The task was to find which of 11 crystals of four elements has a refractive index of 2.312, within 0.020. The refractive index was calculated for one candidate at a time with r2SCAN in the unnamed plane-wave code.

From earlier calculations, the band gap was available for every candidate:

| candidate | structure | band gap (eV) |
|---|---|---|
| Ba2SrTi3O9 | Pm | 2.5 |
| AlAgSiSe4 | I-4 | 2.3 |
| Ba2SiGeN4 | I-4 | 2.8 |
| KLaTi2O6 | Amm2 | 2.3 |
| BeCd3Se2S2 | Cmm2 | 1.8 |
| Ba2ScTaO6 | P4/mmm | 1.5 |
| LuTa2InO8 | P2 | 4.2 |
| CuBC4N4 | P-43m | 3.5 |
| SrCa3Nb2O9 | P-3m1 | 3.5 |
| LuYSc2O6 | Imm2 | 4.0 |
| LiGaSiSe4 | I-4 | 3.1 |

Earlier results for crystals of four elements showed that those with a larger band gap mostly had a lower refractive index. This trend was used to choose the next candidate. A first calculation for Ba2SiGeN4 returned 2.380. Since the value exceeded the target, LiGaSiSe4 was chosen for its larger band gap of 3.1 eV. The result was 2.331. This crystal satisfied the criterion, and the search was closed.